For MnCrO4 (Cmmm), the density is to be brought to 5.205 g/cm³, within 0.004 g/cm³, by choosing the strain along [100] under uniaxial stress. Calculations with PBEsol in the unnamed plane-wave code at different settings settle the question. Calculations are available only at -2.25, -1.5, -0.75 and 0 %, so the answer has to be chosen from among these settings.

The first run, at 0 %, gives 5.176 g/cm³. As the value we have is too low, we use the fact that stretching a crystal usually lowers its density to decide where to go next. This points to -0.75 %, for which the calculation gives 5.203 g/cm³. The result agrees with 5.205 g/cm³ to within the tolerance, and no further runs are needed.